For HfNbN2 (P-6m2), the aim is a lattice parameter c of 5.454 Å, within 0.004 Å. The pressure is varied, and each setting is calculated with PBEsol in SIESTA 5.4.2. Runs can be carried out at 0, 5, 10 and 15 GPa, and at no other setting.

A first run at 0 GPa gives 5.505 Å. Because pressure usually shortens the lattice parameters, the search can respond to a value that is too high in a definite way. It continues with 5 GPa. That run gives 5.477 Å. A linear estimate based on the two most recent runs gives about 9.1 GPa. The nearest setting available is 10 GPa, and the result there is 5.452 Å. The target is reached at 10 GPa, where the value is 5.452 Å. Altogether three runs were made.